A screen of crystals of space group Fm-3m that contain oxygen by density

The runs below search 11 crystals of space group Fm-3m that contain oxygen for one whose density is 7.742 g/cm³, allowing 0.080 g/cm³ either way. Each run covers one candidate and uses r2SCAN in VASP 6.6.1.

Each candidate's mean atomic mass was available from the start and is listed below.

```
candidate  mean atomic mass (u)
Sr2WMoO6                     55
Ca2ZrPbO6                    47
Ba2MnTeO6                    55
Ca2SnPbO6                    50
Ba2CoWO6                     61
TaTlPb2O6                    90
Ba2ZrHfO6                    64
Ba2SnPbO6                    70
Ba2LaSbO6                    63
Sr2SnPbO6                    60
Sr2ZrFeO6                    42
```

For crystals of space group Fm-3m that contain oxygen, the mean atomic mass and the density have mostly risen together in earlier results. Those with a higher mean atomic mass tend to have a higher density, and this guides the choice.

The search begins with Ba2MnTeO6, which gives 6.618 g/cm³. Too low, so the next choice is Ba2ZrHfO6, whose mean atomic mass is higher (64 u). The result is 7.255 g/cm³. By a linear estimate from the last two results, the target corresponds to a mean atomic mass near 71 u. The closest remaining candidate is Ba2SnPbO6 (70 u), which yields 7.717 g/cm³. The search stops here, since this crystal is the one that was looked for.